**Search among crystals that contain hafnium for a specified value of the density**

A density of 11.275 g/cm³, within 0.300 g/cm³, is sought among 12 crystals that contain hafnium. For this purpose, the candidates are calculated individually with UPET at the PET-OMAD-S level. The candidates are listed below together with their mean atomic masses, which are known in advance.

```
candidate  structure  mean atomic mass (u)
Hf4CN3         Pm-3m                    96
Hf3Si3N8        R-3m                    52
HfMoCN         P-3m1                    75
HfInIrRu       F-43m                   147
Zr3HfN4        Pm-3m                    64
HfTi3C2N2       Pmm2                    47
HfTa7N8         Cmmm                    97
Zr3HfSi4          Pm                    71
HfNbN2          R-3m                    75
HfSiC2          Pmm2                    58
HfGe       rock salt                   126
HfNbAlN3        P3m1                    57
```

Candidates were chosen with reference to earlier results for crystals that contain hafnium, which show that a higher mean atomic mass mostly goes with a higher density.

Starting with HfTi3C2N2, a value of 7.612 g/cm³ is obtained.

Since the value is too low, the search moves to a higher mean atomic mass. For Hf4CN3, with 96 u, 13.780 g/cm³ is obtained.

As the value exceeds the target, a candidate with a lower mean atomic mass is chosen, namely Zr3HfSi4 (71 u), which yields 6.836 g/cm³.

As the value falls short of the target, a candidate with a higher mean atomic mass is chosen, namely HfMoCN (75 u), which yields 11.214 g/cm³.

This is within the tolerance of the target, 11.275 g/cm³, and this crystal is therefore identified as the one sought. The search ended after four runs.